Calculations with PBEsol, performed in GPAW, are used to locate the biaxial strain in the (0001) plane at which Mg3Au (P6_3/mmc) has a density of 5.79 g/cm³, within 0.01 g/cm³. Calculations are available only at the following settings: -1.6, -0.8, 0, +0.8 and +1.6 %.

A first calculation at 0 % yields 5.64 g/cm³.

It is well established that stretching a crystal usually lowers its density. As the current result was too low, the setting −1.6 % was the sensible next choice, and it returned 5.79 g/cm³.

This meets the target within the tolerance, and two runs were needed in all.